Suppose we need the basal-plane lattice thermal conductivity at 300 K of GeO2 (rutile) to be 42.85 W/(m K), to within 0.40 W/(m K). At which pressure does that happen? Calculations with PET-OMAD-S+D3(BJ) in UPET can tell us. Before you choose, check which settings are available. The calculations exist only for 0, 2, 4 and 8 GPa.

At 0 GPa, the first run comes out at 38.22 W/(m K). At this point the search has one direction open: the first run used an end setting and its value was too low. So 2 GPa is next, and it gives 40.67 W/(m K). Next, we draw a straight line through the last two points. It meets the target near 3.8 GPa, so we run at 4 GPa, the closest setting, and get 42.90 W/(m K). Since this lies within the tolerance, no further runs are needed.